## V2Zn2O7 (C2/m): adjusting biaxial strain in the (001) plane to reach a wanted band gap

We want to find the biaxial strain in the (001) plane at which V2Zn2O7 (C2/m) has a band gap of 2.51 eV, within 0.01 eV. The runs are done with v2-sregTM, using VASP. The structures used here were not relaxed with the same method. They had been relaxed earlier with HSE06. We should keep in mind that runs can only be made at the following settings: -4.5, -3, -1.5 and 0 %.

A first run at −3 % yields 2.39 eV. We are too low, but one run does not show which direction raises the value. A second run at 0 % gives 2.51 eV. This result is within the tolerance, so the search is finished.